# Protocol: the share of Ni replaced by Al needed for a target Young's modulus of Ni (fcc)

Aim: the share of Ni replaced by Al that brings the Young's modulus of Ni (fcc) to 253.9 GPa, within 9.0 GPa. Method: MACE-MPA-0 in MACE 0.3.16. The protocol allows runs at 0, 25, 50, 75 and 100 % and at no other settings.

My first calculation is at 100 %, with a result of 74.3 GPa. 50 % is my second choice: the first run sat at one end of the available settings and returned a value that was too low, so the remaining options all lie on one side. The run with 50 % gives 184.8 GPa.

I estimate the target at about 19 % with a straight line through the previous two runs. Running at 25 %, the nearest setting, I obtain 195.2 GPa. I continue further in the same direction, to 0 %. The result is 248.4 GPa. That meets the target of 253.9 GPa within the tolerance, and the search ends after four runs.